**Finding a wanted work function among films that contain nitrogen**

The question is which of 14 films that contain nitrogen has a work function of 2.451 eV, within 0.080 eV. I calculated the work function for one candidate at a time, with PBEsol in VASP. From earlier calculations we have the mean nearest-neighbour distance for each candidate:

| candidate | crystal structure | film | mean nearest-neighbour distance (Å) |
|---|---|---|---|
| Cu2NCl(100) | C2 | 7.1 Å | 1.883 |
| YScIn2N4(11-20) | R-3m | 8.3 Å | 2.214 |
| TiNbN2(001) | I4_1/amd | 4.3 Å | 2.117 |
| ZrTiN2(110) | P4/mmm | 11.0 Å | 2.146 |
| Nb2VCN2(110) | I4/mmm | 6.5 Å | 2.059 |
| ZrHf2CN2(110) | I4mm | 4.5 Å | 2.195 |
| Ti3CN2(10-10) | P-3m1 | 10.4 Å | 2.006 |
| InN(110) | – | 8 Å, In at the surface | 2.259 |
| SrCaN(110) | P2/m | 6.3 Å | 2.349 |
| Ta2VN3(10-10) | – | 8 Å, V at the surface | 2.110 |
| HfTiRuN3(010) | Imm2 | 6.2 Å | 2.025 |
| GaFe2N(100) | P2_1 | 4.1 Å | 1.896 |
| ZrHf3Ti2N6(100) | C2/m | 9.4 Å | 2.124 |
| TaMoN(100) | P4/nmm | 7.7 Å | 2.096 |

Earlier results tell us something about films that contain nitrogen. When the mean nearest-neighbour distance is larger, the work function is mostly smaller. I relied on that.

The search began with Ta2VN3(10-10). That gives 3.292 eV. Too high, so I picked InN(110), whose mean nearest-neighbour distance is larger at 2.259 Å. Its result is 4.554 eV. With InN(110), the rule of thumb failed. Other factors besides mean nearest-neighbour distance matter here. With the last value too high, SrCaN(110) is taken next, as its mean nearest-neighbour distance (2.349 Å) is larger. The calculation yields 2.373 eV. This is the one. The search among the crystals stops here.